Question: which of 10 crystals with the rock-salt structure has a maximum zone-centre phonon frequency without LO shift of 233.4 cm⁻¹, within 10.0 cm⁻¹? Method: MACE-MPA-0 in MACE 0.3.16, one candidate per run.

Below is the mean nearest-neighbour distance for every candidate. These values were calculated earlier.

<table>
<tr><th>candidate</th><th>mean nearest-neighbour distance (Å)</th></tr>
<tr><td>NbC</td><td>2.2511</td></tr>
<tr><td>VC</td><td>2.0789</td></tr>
<tr><td>SiSn</td><td>2.8112</td></tr>
<tr><td>BaSe</td><td>3.3346</td></tr>
<tr><td>TaC</td><td>2.2349</td></tr>
<tr><td>ZrC</td><td>2.3646</td></tr>
<tr><td>VH</td><td>1.9906</td></tr>
<tr><td>NaH</td><td>2.4307</td></tr>
<tr><td>ErAs</td><td>2.8864</td></tr>
<tr><td>ZrS</td><td>2.6182</td></tr>
</table>

The choice is guided by earlier results for crystals with the rock-salt structure. In these, a larger mean nearest-neighbour distance mostly comes with a lower maximum zone-centre phonon frequency without LO shift.

TaC is calculated first. It gives 448.3 cm⁻¹. Too high. ZrS is chosen next for its larger mean nearest-neighbour distance of 2.6182 Å. The result is 227.4 cm⁻¹. The crystal meets the target. No further candidates are needed.